### Effective electron mass of KZr2BiO6 (C2/m) against biaxial strain in the (010) plane, aiming for a target value

The question is at what biaxial strain in the (010) plane the effective electron mass of KZr2BiO6 (C2/m) reaches 1.325 mₑ, to within 0.005 mₑ. It is answered by calculations with PBE in the unnamed code. Only -0.75, 0, +0.75 and +1.5 % are on offer as run settings.

The first run, at +1.5 %, gives 1.262 mₑ. Value too low on the first run, at the limit of the range. With only one side left to try, +0.75 % is the obvious next step. It returns 1.291 mₑ.

Drawing a straight line through the last two points puts the target near -0.13 %. We run the nearest available setting, 0 %, and get 1.327 mₑ. That is near enough to 1.325 mₑ. Search finished after three runs.